The candidates are 11 crystals that contain fluorine. The goal is a band gap of 3.618 eV, within 0.200 eV. Each candidate is calculated separately with PBE in FLEUR. The structures used here come from a prior relaxation with r2SCAN. The search uses the known mean atomic mass of each candidate, given below.

```
candidate,mean atomic mass (u)
SnPbBr2F2 (P4mm),87
NaSbF4 (R-3m),37
CsCdF3 (cubic perovskite),60
CsPbF3 (cubic perovskite),79
K2SiF6 (Fm-3m),24
CaMgF4 (P4/mmm),23
LiF (rock salt),13
KF (rock salt),29
Cs2InAgF6 (Fm-3m),60
PbClF (P4/nmm),87
SnPbCl2F2 (P4mm),72
```

Among crystals that contain fluorine, a higher mean atomic mass mostly goes with a smaller band gap. The search uses this to choose the next candidate.

Candidate one is KF. It yields 6.258 eV.

The result lies above the target. The search moves to a higher mean atomic mass. The next candidate is CsCdF3, with 60 u. It yields 3.370 eV.

The target is higher than this result. The next choice is NaSbF4, whose mean atomic mass is lower, at 37 u. It gives 3.735 eV.

The sought crystal has been found. No further candidates are checked.